Our target is a mean nearest-neighbour distance of 1.633 Å, with a tolerance of 0.040 Å, somewhere among 9 crystals of two elements. We calculate the candidates one by one with SevenNet-l3i5+D3(BJ) in SevenNet.

To guide the choice, here is the mean atomic mass of every candidate, known before the search.

| candidate | structure | mean atomic mass (u) |
|---|---|---|
| SnO2 | rutile | 50.2 |
| ZrSe2 | CdI2 type | 83.1 |
| ZnF2 | P6_222 | 34.5 |
| CsF | rock salt | 76.0 |
| GeO2 | P3_121 | 34.9 |
| HfS2 | Pa-3 | 80.9 |
| SiO2 | I-4m2 | 20.0 |
| SnS2 | CdI2 type | 60.9 |
| CuH | wurtzite | 32.3 |

Among crystals of two elements, a higher mean atomic mass has mostly gone with a larger mean nearest-neighbour distance in earlier results, and the search uses this to choose the next candidate.

We start with ZnF2, which gives 1.918 Å. Since the value is too high, we pick SiO2, whose mean atomic mass is lower at 20.0 u. The calculation gives 1.625 Å. This crystal therefore meets the target of 1.633 Å, and the search is complete after two runs.